There are 10 crystals that contain zinc to choose from. The aim is a minimum direct gap of 4.709 eV, within 0.100 eV. Candidates are calculated one after the other with SCAN in VASP 6.6.1. The structures used here come from an earlier relaxation with PBEsol.

For every candidate, the mean atomic mass is already known. The table lists it.

| candidate | structure | mean atomic mass (u) |
|---|---|---|
| ZnGeN2 | Pna2_1 | 42 |
| ScZn2Se3F | P-6m2 | 62 |
| ZnAlGaO4 | R3m | 32 |
| Mg4ZnO5 | C2/m | 24 |
| MgZn2O3 | P3m1 | 34 |
| ZnCdSi2O6 | R3 | 33 |
| LiZnSb | P6_3mc | 65 |
| Zn5PbS6 | P3m1 | 61 |
| ScZnAlO4 | R3m | 29 |
| Zn3Cd3HgSe7 | R3m | 92 |

We draw on earlier results for crystals that contain zinc. In these, a higher mean atomic mass usually comes with a smaller minimum direct gap. The search is guided accordingly.

The first candidate is ZnGeN2. Its minimum direct gap comes out as 2.225 eV. This is too low. The next candidate should have a lower mean atomic mass. We take Mg4ZnO5, with a mean atomic mass of 24 u. It gives 4.655 eV. With this result the target is met. The search ends here.